## The strain along [001] under uniaxial stress at which SiGeO4 (Cmmm) reaches the wanted transverse strain

The transverse strain of SiGeO4 (Cmmm) should come to -0.7 %, within 0.1 %. I searched for the strain along [001] under uniaxial stress that does this, using rigid-ion Morse in LAMMPS 22 Jul 2025. Keep in mind that the settings are limited to -2, -1, +1 and +2 %.

First I tried +1 %. The result was -0.3 %.

So far the value is too high. Since a crystal that is stretched in one direction usually shrinks across it, the next setting should be +2 %. It gives -0.7 %.

This lies within the tolerance of the target. The search took two runs.